The aim is to find, among 8 crystals that contain calcium, one with a refractive index of 2.588 to within 0.020. I compute the refractive index for one candidate at a time using PBEsol in VASP. From earlier calculations, I have the following values of band gap for the candidates.

| candidate | structure | band gap (eV) |
|---|---|---|
| Ca3ZnO4 | Cmmm | 2.96 |
| CaZn2SeS2 | Imm2 | 1.80 |
| CaHfN2 | P4/nmm | 1.67 |
| CaHgF4 | P4/mmm | 2.36 |
| Ca6As3Br2Cl | P31m | 1.74 |
| Ca3WO6 | R-3 | 3.36 |
| CaTiO3 | I4/mcm | 2.34 |
| Ca4Te3Se | Pm-3m | 1.45 |

I guide the selection by a trend seen in earlier results for crystals that contain calcium: a larger band gap mostly comes with a lower refractive index.

For the first candidate, Ca3WO6, the calculation gives 2.008.

Since the value is too low, the next candidate should have a smaller band gap. I take CaHgF4 (2.36 eV), which yields 1.710.

Against expectation, CaHgF4 moves the result away from the target. The band gap clearly does not tell the whole story. Since the value is too low, the next candidate should have a smaller band gap. I take Ca4Te3Se (1.45 eV), which yields 2.578.

I find the target of 2.588 met by Ca4Te3Se, with 2.578, after three runs.